**MgZnO2 (Pmn2_1): mean nearest-neighbour distance against biaxial strain in the (001) plane**

Question: at which biaxial strain in the (001) plane does the mean nearest-neighbour distance of MgZnO2 (Pmn2_1) reach 1.979 Å, within 0.001 Å? We answer this with SevenNet-l3i5 calculations in SevenNet 0.13.0. Runs are only possible at -1, -0.5, 0, +0.5 and +1 %.

At 0 %, the first calculation gives 1.973 Å. The last result is too low. The relevant physics is that stretching a crystal usually moves its atoms apart. +1 % lies on the side this suggests. Its result is 1.979 Å. The result falls within the tolerance. The search is done, with two runs in total.